Which of 11 crystals with the half-Heusler structure reaches a maximum atomic spin moment of 2.5 μB, within 0.1 μB? We answer by computing candidates in turn with PBEsol in GPAW.

The table gives the density of states near the Fermi level of the candidates, taken from earlier calculations.

```
candidate  DOS within 0.2 eV of the Fermi level (states/eV per atom)
MnAuSb                                                          0.47
CoRuSi                                                          0.93
TiCuPt                                                          1.32
VNiSi                                                           1.33
CrNiSb                                                          0.65
MnCoSi                                                          0.77
AlCoPt                                                          1.30
MnPtSb                                                          0.26
TiVSi                                                           1.08
TiTaSi                                                          1.08
PtReSb                                                          1.49
```

Earlier results for crystals with the half-Heusler structure show that a higher density of states near the Fermi level mostly goes with a smaller maximum atomic spin moment. This trend guides the choice of candidates.

We start with TiVSi, which gives 2.1 μB. The result is too low. We therefore pick a crystal with a lower density of states near the Fermi level: CoRuSi, at 0.93 states/eV per atom. It gives 0.9 μB. CoRuSi does not follow the trend. Its result moves away from the target, so the density of states near the Fermi level is not the sole guide. The search goes on. Since the value is below the target, we try MnAuSb, with a lower density of states near the Fermi level of 0.47 states/eV per atom. This gives 4.0 μB. A straight line through the last two results puts the target at a density of states near the Fermi level of about 0.69 states/eV per atom. Among the remaining candidates, CrNiSb comes nearest, at 0.65 states/eV per atom. It gives 2.7 μB. By a linear estimate, the target corresponds to a density of states near the Fermi level of about 0.68 states/eV per atom. MnCoSi, at 0.77 states/eV per atom, is the nearest remaining choice. It yields 2.5 μB. This crystal is therefore the one sought, and the search ends.